## Screening sheets that contain molybdenum for a target ionisation energy

This search covers 8 sheets that contain molybdenum. The target is an ionisation energy of 5.283 eV, with a tolerance of 0.040 eV, and I calculate the candidates singly with LDA in SIESTA 5.4.2.

Earlier calculations already provide the mean nearest-neighbour distance of each candidate. I list these values here.

```
candidate	form	mean nearest-neighbour distance (Å)
ZrMo2O8	single layer	1.7833
MoTe2	single layer	2.7162
MoS2	turned 180°, S over S	2.3891
WMoSe2S2	single layer	2.4321
Mo2SeS3	2 layers	2.4097
WMoS4	3 layers	2.3895
W2MoSe6	single layer	2.5317
W2MoTe6	single layer	2.7172
```

Earlier results for sheets that contain molybdenum indicate that the ionisation energy tends to be lower when the mean nearest-neighbour distance is larger, so I chose candidates with this in mind. The first calculation, for Mo2SeS3, gives 5.932 eV. Above target, so the next candidate is W2MoSe6, with a larger mean nearest-neighbour distance of 2.5317 Å. It gives 5.522 eV. A straight line through the last two results puts the target at a mean nearest-neighbour distance of about 2.6028 Å. Of the remaining candidates, MoTe2 comes nearest (2.7162 Å), and it gives 5.070 eV. The search ends here without a match. Going by my results and the rule that guided the search, the wanted crystal should have a mean nearest-neighbour distance from 2.5317 Å to 2.7162 Å. None of the untried candidates lies in that interval. The nearest I came was 5.070 eV, for MoTe2.